The target is a band gap of 1.393 eV for GeS (single layer), with a tolerance of 0.020 eV. The setting varied is the biaxial strain in its plane. Each run uses PBE in VASP. Only the settings -2, -1, 0, +1 and +2 % were available for the runs.

The starting point is +1 %. It gives 1.835 eV. The value is too high. A single run cannot show the trend, so we also run at -1 %. That gives 1.575 eV.

A straight line through the last two runs reaches the target at about -2.4 %. The nearest available setting is -2 %. It gives 1.406 eV. This is close enough to the target value of 1.393 eV. The search therefore ends.